Among 13 films that contain germanium, I searched for one with a work function of 4.600 eV, within 0.030 eV. The calculations used PBEsol in GPAW, one candidate per run.

Here is the mean nearest-neighbour distance of each candidate, taken from earlier calculations.

| candidate | crystal structure | film | mean nearest-neighbour distance (Å) |
|---|---|---|---|
| Ta2GeTe(010) | Imm2 | 7.2 Å | 2.6236 |
| TaSiGe(0001) | P3_212 | 8.9 Å | 2.5942 |
| AuGe2SbTe5(11-20) | P3m1 | 6.4 Å | 2.7165 |
| Ti2Si3Ge(010) | P2/c | 8.3 Å | 2.5256 |
| NiIrGe(001) | P4/nmm | 6.1 Å | 2.5354 |
| NiRuSiGe(001) | P2_1 | 9.4 Å | 2.3546 |
| Si3GeSnC3(11-20) | P3m1 | 5.0 Å | 1.9088 |
| TiNiGe(010) | Pnma | 7.4 Å | 2.3807 |
| ScAgGe(10-10) | P-62m | 19.7 Å | 2.6688 |
| CoGe(001) | P2_13 | 6.8 Å | 2.3347 |
| CaNi2Ge2(100) | I4/mmm | 4.0 Å | 2.3963 |
| NiGe(100) | Pnma | 13.3 Å | 2.3367 |
| Si2Ge5C(11-20) | P3m1 | 5.7 Å | 2.2378 |

For films that contain germanium, earlier results link the two properties in opposite directions. Those with a larger mean nearest-neighbour distance mostly have a smaller work function. I picked candidates on that basis.

ScAgGe(10-10) came first. Its work function is 3.890 eV. The result is below the target. I moved to a crystal with a smaller mean nearest-neighbour distance, Si2Ge5C(11-20) with 2.2378 Å. It comes out at 4.724 eV. The last two results, on a straight line, reach the target at a mean nearest-neighbour distance near 2.3019 Å. Among the candidates left, CoGe(001) is nearest with 2.3347 Å. It comes out at 4.585 eV. So this is the crystal that meets 4.600 eV.